We ask which of 11 crystals of space group Cm has a mean nearest-neighbour distance of 1.9952 Å, within 0.0300 Å. The mean nearest-neighbour distance is calculated with r2SCAN in the unnamed plane-wave code, one candidate at a time.

We start from the mean atomic mass of the candidates, which is known and listed here.

```
candidate      mean atomic mass (u)
HfSnS4                        70.91
Mg3Cd2Te3Se2                  83.85
AlGaIn2N4                     47.80
Zn3Ga3SbAs2S3                 64.42
Sc2GeSnO7                     35.75
AlIn3O6                       46.74
MgCdSe2                       73.66
Ga2CuAgTe3Se                  96.58
CaMg2ZnCd2Se6                 71.06
ScAl6InN8                     27.11
AlGa5As3P2N                   56.36
```

For crystals of space group Cm, earlier results indicate that the mean nearest-neighbour distance is mostly larger where the mean atomic mass is higher. This relation helps in choosing which candidate to try.

We begin with Sc2GeSnO7, for which the calculation gives 1.8728 Å. As the value is too low, the next candidate should have a higher mean atomic mass. For AlIn3O6, with 46.74 u, the calculation gives 1.9918 Å. This crystal is therefore the one being looked for, and the search stops.